For YTaCl8 (P2), the share of Cl replaced by Br is sought that yields a formation energy of -1.56 eV/atom, with a tolerance of 0.01 eV/atom. Answers are obtained from PBE+D3(BJ) calculations carried out with VASP. The available runs are restricted to settings of 0, 25, 62.5, 87.5 and 100 %.

An initial calculation at 87.5 % yields -1.52 eV/atom. This value is too high, and since a single run does not indicate the direction of change, a second run is made at 100 %. It gives -1.49 eV/atom. From a linear estimate through the last two points, the target is expected near 71 %. We therefore run at 62.5 %, the closest available setting, and obtain -1.59 eV/atom. No available setting meets the target of -1.56 eV/atom within the tolerance. The adjacent settings 62.5 % and 87.5 % bracket it, and the nearer result is that of 62.5 %, namely -1.59 eV/atom. A straight line between the two results would reach the target near 73 %.